**Determination of the biaxial strain in the (100) plane yielding a specified density for Sb2O5 (P2_1/c)**

For Sb2O5 (P2_1/c), the biaxial strain in the (100) plane that brings the density to 6.57 g/cm³ within 0.01 g/cm³ was sought through calculations with r2SCAN in the unnamed plane-wave code. Results can be obtained at -1.6, -0.8, 0, +0.8 and +1.6 %, and at no other settings.

At 0 %, the first calculation yielded 6.71 g/cm³. Because stretching a crystal usually lowers its density, a value that is too high indicates on which side the next setting should lie. Accordingly, +1.6 % was tried, with a result of 6.58 g/cm³. With this, the target was reached to within the tolerance after two runs in total.